**Candidates among point defects in crystals that contain oxygen for a specified maximum gap near the Fermi level**

Question: which of 13 point defects in crystals that contain oxygen reaches a maximum gap near the Fermi level of 0.777 eV, within 0.100 eV? I compute candidates one by one using PW91 in SIESTA 5.4.2.

The table below lists the change in volume per atom of every candidate, taken from earlier calculations.

```
candidate  crystal structure                                           defect  change in volume (%)
ZrTiPb2O6               Amm2                                          8.33% N                 0.147
Ba2ZrTiO6              Fm-3m                       Pb-doped, cell of 40 atoms                −0.412
CaH2CClO3               C2/m                       Br-doped, cell of 32 atoms                 1.323
HfSiO4                  Cmmm                                         6.25% Cl                 5.259
ZnPbO2                P4/nmm  12.5% Al, +2% biaxial strain in the (001) plane                −0.088
ZrHf2TiO8               Pmm2                        F-doped, cell of 24 atoms                 1.165
NaRhO2                  R-3m   25% Mg, −3% biaxial strain in the (0001) plane                −2.392
Cd2As2O7                C2/m                       Cl-doped, cell of 33 atoms                 2.811
BaZr2PbO6               Pmm2                                          16.7% F                 1.580
WMoO6                   P4mm                        V-doped, cell of 32 atoms                −0.515
Na2CaOF2              P4/mmm                       Cd-doped, cell of 24 atoms                 1.252
AlGaO3                   R3c                                         12.5% Si                 0.833
PdSeO4                  C2/c                                         16.7% Ag                −0.220
```

I rely on a trend from earlier results for point defects in crystals that contain oxygen: those whose change in volume per atom is larger mostly have a maximum gap near the Fermi level that is larger.

Starting with BaZr2PbO6 with 16.7% F, I obtain 2.171 eV.

Above the target, so the next candidate should have a smaller change in volume per atom. V-doped WMoO6, at −0.515 %, gives 0.242 eV.

A straight line through the last two results puts the target at a change in volume per atom of about 0.066 %. Of those left, ZrTiPb2O6 with 8.33% N comes nearest (0.147 %), and it gives 1.504 eV.

Fitting a straight line to the last two results gives a change in volume per atom of about −0.234 %. The nearest candidate left is PdSeO4 with 16.7% Ag, at −0.220 %, which gives 0.819 eV.

This crystal meets the target, which ends the search after four runs.